**Finding the share of S replaced by Se that gives LiGaS2 (R3m) a chosen lattice parameter c**

Calculations with PBEsol in GPAW are used to find out at which share of S replaced by Se the lattice parameter c of LiGaS2 (R3m) equals 19.85 Å, within 0.04 Å. Only the following settings are available for runs: 0, 25, 50, 75 and 100 %.

The run at 0 % comes first and gives 19.26 Å. An initial calculation at the limit of the range gave a value below the target. Only settings in one direction are therefore left, and 25 % follows with 19.46 Å.

A straight line through the last two runs reaches the target at about 74 %. The nearest available setting is 75 %, which gives 19.86 Å. This result is close enough to the target of 19.85 Å, and we stop here after three runs.

For reference, all runs are collected in the following table in the order they were made.

\begin{tabular}{lr}
\hline
share replaced (\%) & c (Å) \\
\hline
0 & 19.26 \\
25 & 19.46 \\
75 & 19.86 \\
\hline
\end{tabular}